Question: at which share of Bi replaced by Sb does the lattice parameter a of Ba2ZnBi2 (Ibam) reach 7.3075 Å, within 0.0070 Å? We answer this with PBE calculations in CP2K 2026.2. Only the settings 0, 25, 50, 75 and 100 % are available for runs.

The first run, at 75 %, gives 7.3471 Å.

The value is above the target. To find the direction, a second run is made at 100 %. The result is 7.3098 Å. The result falls within the tolerance. The search is done, with two runs in total.